At which strain along [110] under uniaxial stress does the maximum zone-centre phonon frequency without LO shift of GeO2 (rutile) reach 824 cm⁻¹, within 2 cm⁻¹? This is answered here by calculations with PBEsol in VASP. For reference, the available settings are -2, -1, 0, +1 and +2 %, and no others.

The search starts at +2 %, with a result of 800 cm⁻¹.

Since the first run already used the outermost setting and fell short, only one side of the range is left to try. With +1 %, the value comes out at 808 cm⁻¹.

A straight line through the last two runs reaches the target at about -1.0 %. The nearest available setting is -1 %, which gives 829 cm⁻¹.

Since the runs at -1 % and +1 % bracket the target, we try 0 %, which lies between them. The result is 817 cm⁻¹.

Between -1 % and 0 %, two adjacent settings, the result passes the target of 824 cm⁻¹ without landing within the tolerance. The nearer one is -1 %, which gives 829 cm⁻¹. A linear estimate places the target at about -0.6 %.

Each run mentioned above is listed here, from first to last.

```
strain (%)  max. phonon at Γ, no LO shift (cm⁻¹)
2                                            800
1                                            808
-1                                           829
0                                            817
```